**Required biaxial strain in the (001) plane for a target strain normal to the plane in Si3Ge3Sn2 (Pm)**

Task: find the biaxial strain in the (001) plane at which the strain normal to the plane of Si3Ge3Sn2 (Pm) reaches 0.7 %, within 0.1 %. Calculations use PET-OMAD-S in UPET 0.3.1. Results can be obtained only for -2.4, -1.2, +1.2 and +2.4 %.

First run, at −2.4 %: 1.5 %. The value so far is too high. Since a crystal that is stretched in a plane usually gets thinner across it, the next setting is −1.2 %. It gives 0.7 %. That meets the target of 0.7 % within the tolerance. No further runs are needed.